Which of 9 films with (100) faces that contain silicon has a density of states near the Fermi level of 0.76 states/eV per atom, within 0.01 states/eV per atom? To find out, the density of states near the Fermi level was calculated for one candidate after another with PBE in SIESTA. The table below lists the mean nearest-neighbour distance of each candidate, taken from earlier calculations.

```
candidate       crystal structure                     film  mean nearest-neighbour distance (Å)
BaCa2Si3(100)                   –   8 Å, Ca at the surface                                 2.83
CoNiSi4(100)                 C2/m                   12.3 Å                                 2.31
Ni3SiGe2(100)                   –   8 Å, Si at the surface                                 2.35
BaSr2Si3(100)                   –   8 Å, Sr at the surface                                 2.89
HfCoNiSi2(100)              I-4m2                    3.7 Å                                 2.28
ZrCo2Si2(100)              I4/mmm                    5.6 Å                                 2.35
PdPtSi2(100)               Pmn2_1                    3.6 Å                                 2.45
BaSi(100)                       –   8 Å, Ba at the surface                                 2.92
NiSi(100)                       –  10 Å, Si at the surface                                 2.30
```

Among films with (100) faces that contain silicon, previous results show that the density of states near the Fermi level is mostly higher where the mean nearest-neighbour distance is larger, so the choice was guided by the mean nearest-neighbour distance.

The calculation for Ni3SiGe2(100), the first candidate, gives 0.54 states/eV per atom. As this is too low, a crystal with a larger mean nearest-neighbour distance was needed, and PdPtSi2(100), at 2.45 Å, gives 0.65 states/eV per atom. Since the result is too low, I moved to BaSr2Si3(100), whose mean nearest-neighbour distance is larger at 2.89 Å, and this gives 0.71 states/eV per atom. The result falls short of the target, so BaSi(100) was chosen for its larger mean nearest-neighbour distance (2.92 Å). It gives 0.76 states/eV per atom. The result is within the tolerance of the target, which means this is the crystal being looked for. The search took four runs.